Target: strain normal to the plane of GeSnTeSe (R3m) equal to 1.576 % within 0.300 %, varying biaxial strain in the (0001) plane. Method PBEsol, code CP2K. There are no runs outside -3, -1.5, +1.5 and +3 %, so intermediate settings cannot be checked.

Starting at −3 % gives 3.303 %. The last value is too high, and a crystal that is stretched in a plane usually gets thinner across it. The next setting is therefore −1.5 %, with a result of 1.599 %. That is close enough to 1.576 % to be within the tolerance, so no further runs are needed.